The search covers 13 crystals that contain gallium. Band gap is calculated successively with PBE in SIESTA 5.4.2 until a value within 0.1 eV of 1.3 eV is found. All structures had been relaxed beforehand using PBEsol. The following table lists the known mean atomic mass of each candidate.

| candidate | structure | mean atomic mass (u) |
|---|---|---|
| AlGa2InAs4 | P-4m2 | 72.62 |
| La2ScGaO6 | P4/mmm | 48.85 |
| AlGaW4C2 | P-6m2 | 107.01 |
| GaCuPt | half-Heusler | 109.45 |
| NaGaS2 | I-42d | 39.21 |
| GaInN2 | P3m1 | 53.14 |
| Ga3In3WO12 | R3 | 48.92 |
| GaInS2 | Pmn2_1 | 62.17 |
| LuMgGa3In3 | P-4m2 | 94.11 |
| Y6ScGaN8 | C2/m | 47.51 |
| AlGaInAs3 | P3m1 | 72.72 |
| Al4GaAs5 | Imm2 | 55.23 |
| Ga2SbAs | R3m | 84.03 |

Trend used for selection, valid for crystals that contain gallium: a higher mean atomic mass usually goes with a smaller band gap, according to earlier results.

1. The first candidate is Ga3In3WO12. Its band gap is 2.2 eV.
2. Since the value is above the target, AlGa2InAs4 is chosen for its higher mean atomic mass (72.62 u). Result: 0.5 eV.
3. Linear estimate from the last two results: mean atomic mass ≈ 61.47 u. Nearest remaining candidate: GaInS2 (62.17 u), result 1.3 eV.

This crystal fits the search, which ends after three runs.